Calculations with PET-OMat-S in UPET 0.3.1 were made to find at which strain along [110] under uniaxial stress the mean nearest-neighbour distance of La2CuO4 (I4/mmm) would come to 2.241 Å, with a tolerance of 0.001 Å. No settings other than 0, +1.2, +2.4 and +3.6 % could be used for the runs.

The value obtained in the first run, at 0 %, was 2.220 Å. The value obtained so far was too low. Since stretching a crystal usually moves its atoms apart, the next run used +2.4 %, which gave 2.233 Å.

A straight line through the last two runs reached the target at about +3.9 %. The nearest available setting was +3.6 %, which gave 2.241 Å. With this value inside the tolerance, the search was complete after three runs.